Targeting a specified in-plane stress in V5SiB2 (I4/mcm) through control of biaxial strain in the (100) plane

Calculations with r2SCAN, performed in VASP 6.6.1, are used to determine the biaxial strain in the (100) plane at which the in-plane stress of V5SiB2 (I4/mcm) equals −4.07 GPa to within 0.90 GPa. Within this study, a crystal can be evaluated at -1.6, -0.8, +0.8 and +1.6 % only.

The initial setting is −1.6 %. This gives −9.36 GPa. So far the value is too low. It is known that more stretching needs more tensile stress. The search therefore moves to +0.8 %, and the result is 4.22 GPa.

According to a linear estimate based on the last two runs, the target should be met at about −0.67 %. At −0.8 %, the nearest setting that can be used, the result is −4.52 GPa. This is within the tolerance around the target, and no further runs are needed. The search required three runs in total.